We sought the share of Mg replaced by Zn at which the lattice parameter a of MgCN2 (R-3m) reaches 3.1796 Å, within 0.0030 Å, using LDA calculations in SIESTA. Runs can be carried out only at 0, 33.3, 66.7 and 100 %, with no intermediate settings.

The first run, at 0 %, gives 3.2184 Å.

With the first run placed at one end of the range of settings and its result too high, all remaining candidates lie on a single side. Among them, 33.3 % comes next, and it gives 3.1979 Å.

According to a linear estimate from the last two runs, the target is reached at about 63 %. At 66.7 %, the closest available setting, we find 3.1799 Å.

The value is within the tolerance, which ends the search.